Which of 8 crystals of the CsCl type that contain silver has a maximum zone-centre phonon frequency without LO shift within 3.00 cm⁻¹ of 128.35 cm⁻¹? Candidates are calculated one by one with r2SCAN in GPAW 26.7.0.

The following table gives the known mean atomic mass of each candidate.

| candidate | mean atomic mass (u) |
|---|---|
| AgW | 145.86 |
| CuAg | 85.71 |
| LaAg | 123.39 |
| YAg | 98.39 |
| AlAg | 67.43 |
| ZnAg | 86.62 |
| MgAg | 66.09 |
| ScAg | 76.41 |

The candidates are crystals of the CsCl type that contain silver. For such crystals of the CsCl type that contain silver, earlier results link a higher mean atomic mass with a lower maximum zone-centre phonon frequency without LO shift in most cases. The choice relies on this link. The search starts with ScAg, which gives 164.46 cm⁻¹. Above target. Next is YAg, chosen for its higher mean atomic mass (98.39 u), with the result 121.38 cm⁻¹. Joining the two most recent results by a straight line indicates a mean atomic mass of about 94.83 u. Among those left, ZnAg (86.62 u) lies nearest and gives 156.57 cm⁻¹. Result of the search: no match. To meet the target of 128.35 cm⁻¹, the wanted crystal should have a mean atomic mass between 86.62 u and 98.39 u, judging from the computed values and the rule used to choose candidates. No untried candidate lies in this range. The best result was 121.38 cm⁻¹, for YAg.